The aim is to find the thickness of a film with (100) faces at which Hf2SiC (Pmn2_1) has a surface energy of 2.613 J/m², within 0.020 J/m². Method: PBEsol in VASP 6.6.1. Calculations can be done at 4.8, 6.4, 8 and 9.6 Å and at no other setting.

First run: 6.4 Å, result 2.335 J/m².

This falls short of the target. To find the direction, a second run is made at 4.8 Å. The result is 2.604 J/m². That result is close enough to 2.613 J/m². The search stops after two runs.